Here I looked for the pressure that gives Al4C3 (R-3m) a shear modulus of 115.5 GPa, allowing a deviation of 0.6 GPa. All runs used PET-OMAD-S in UPET 0.3.1. Keep in mind that we can only run the calculations at 0, 5, 10, 15 and 20 GPa, so the answer has to be one of those settings.

Starting at 0 GPa, the value is 105.6 GPa.

Starting at an extreme setting has a useful consequence here: the value was too low, so every remaining candidate lies on the same side. The next run used 5 GPa and returned 108.4 GPa.

Drawing a straight line through the last two results puts the target at roughly 17.7 GPa. The closest setting I could use is 20 GPa, and it gives 117.8 GPa.

From the last two runs, a linear estimate gives about 16.3 GPa. Taking the nearest available setting, 15 GPa, the result is 115.3 GPa.

That meets the target: at 15 GPa the value is 115.3 GPa, close enough to 115.5 GPa. It took four runs in all.